A crystal with a volume per atom of 21.622 Å³ (tolerance 0.800 Å³) is sought among 10 crystals of three elements. Each candidate is calculated in turn, using PBEsol in Quantum ESPRESSO.

For every candidate the mean atomic mass is known beforehand. It is given below.

| candidate | structure | mean atomic mass (u) |
|---|---|---|
| HfSnO4 | Pnc2 | 60 |
| ZnPdF6 | R-3 | 36 |
| Sc2AlN3 | Immm | 26 |
| NaSbN2 | R-3m | 43 |
| Ga3As2P | P6_3mc | 65 |
| InTlSe2 | I4/mcm | 119 |
| Pt2SiGe | P4mm | 123 |
| Mg2Cd3Te5 | R3m | 102 |
| GaInAg6 | P4/mmm | 104 |
| Al3GaBi4 | P-43m | 123 |

For crystals of three elements, a higher mean atomic mass has mostly been found together with a larger volume per atom in earlier results. The next candidate was selected on this basis. For Mg2Cd3Te5, taken first, the volume per atom is found to be 33.958 Å³. This is too high, so a crystal with a lower mean atomic mass is taken next: NaSbN2, with 43 u. It gives 12.627 Å³. By the linear estimate, the mean atomic mass should be about 68 u. Nearest among the remaining crystals: Ga3As2P, 65 u, giving 21.787 Å³. With this result the search ends, since this crystal is the one being looked for.